Which of 12 crystals that contain antimony has a minimum direct gap of 0.9 eV, within 0.1 eV? The minimum direct gap is calculated for one candidate at a time, with r2SCAN in VASP. Known mean atomic mass of each candidate:

```
candidate,mean atomic mass (u)
TiRhSb (half-Heusler),91
LiZnSb (P6_3mc),65
K6NbSbSe8 (R3),68
AlGa2In3Sb6 (C222),103
AlGaIn2Sb4 (P-4m2),102
B7Sb3P4 (R3m),40
BiSbO4 (Cmmm),66
Al2In4B2Sb3As5 (C2),80
Ti2GaPt2Sb (I-42d),113
Al4Sb3P (P-43m),63
NaLi2Sb (Heusler),40
Sr2AlSbO6 (Fm-3m),42
```

Earlier results for crystals that contain antimony show a trend. Those with a higher mean atomic mass mostly have a smaller minimum direct gap. This guides the choice of the next candidate. Candidate 1 is TiRhSb. The calculated minimum direct gap is 1.8 eV. The result is above the target. Ti2GaPt2Sb has a higher mean atomic mass (113 u) and is tried next. It gives 0.9 eV. This is the crystal that was looked for. The search ends here.